Results of the transverse speed of sound search over crystals of two elements

Among 9 crystals of two elements, I looked for one with a transverse speed of sound of 4.5 km/s, within 0.1 km/s, calculating one at a time with PBE in the unnamed code.

The table below collects the volume per atom of the candidates from earlier calculations.

| candidate | volume per atom (Å³) |
|---|---|
| Co2Au (I4/mmm) | 13.43 |
| Al2Ru (Fddd) | 14.04 |
| Pt5Rh3 (I4/mmm) | 15.04 |
| Y2O3 (P-3m1) | 13.76 |
| HfBe5 (P6/mmm) | 10.16 |
| ZnTe (P6_222) | 26.62 |
| In2Te5 (I4/m) | 36.93 |
| Co3Au (Cu3Au type) | 12.73 |
| Bi5Sb3 (R3m) | 35.20 |

For crystals of two elements, previous results suggest that the volume per atom and the transverse speed of sound mostly move in opposite directions. Candidates with a larger volume per atom should therefore have a lower transverse speed of sound, and I chose on that basis.

1. The first candidate was Al2Ru, and its transverse speed of sound came out as 4.1 km/s.
2. Too low, so I picked HfBe5, whose volume per atom of 10.16 Å³ is smaller. Its result was 4.5 km/s.

This one fits, and the search ended after two runs.